## Target strain normal to the plane of LiAlO2 (P4_12_12): scan over biaxial strain in the (001) plane

We searched for the biaxial strain in the (001) plane that brought the strain normal to the plane of LiAlO2 (P4_12_12) to 1.4 %, within 0.1 %, using PBE calculations in SIESTA. Runs could be carried out only at -1.6, -0.8, +0.8 and +1.6 %.

A first run was made at +0.8 %. It gave -0.6 %.

The next setting followed from physics: a crystal that is stretched in a plane usually gets thinner across it. As the value was too low, we ran -1.6 %, which gave 1.4 %. This was within the tolerance, and the search ended there.